The task is to find, among 9 crystals of space group Cm that contain oxygen, one whose Debye temperature is 138.87 K, within 7.00 K. I calculate candidates one by one with MACE-MPA-0 in MACE 0.3.16. Here is the mean nearest-neighbour distance for each candidate, as known from earlier calculations.

| candidate | mean nearest-neighbour distance (Å) |
|---|---|
| MgZn2CdO4 | 2.0178 |
| BaSr3I4O2 | 2.8152 |
| ZrSi4Ge2SnO16 | 1.8496 |
| Lu2NbAlO7 | 1.8953 |
| Mg3CuO4 | 2.0296 |
| KZrTiSnO6 | 2.0156 |
| Y2TiSiO7 | 1.8187 |
| Y2ZrSiO7 | 1.8746 |
| Y2HfSiO7 | 1.8640 |

The choice follows a trend from earlier results for crystals of space group Cm that contain oxygen: a larger mean nearest-neighbour distance mostly comes with a lower Debye temperature. First comes Lu2NbAlO7. Its Debye temperature is 384.57 K. That is too high, so I take a crystal with a larger mean nearest-neighbour distance next: Mg3CuO4, whose mean nearest-neighbour distance is 2.0296 Å. It gives 463.70 K. Against the rule of thumb, Mg3CuO4 takes me further from the target. Clearly more than the mean nearest-neighbour distance matters. Since the result lies above the target, I pick BaSr3I4O2, whose mean nearest-neighbour distance is larger at 2.8152 Å. It gives 135.84 K. This lies within the tolerance, so the search ends with this crystal after three runs.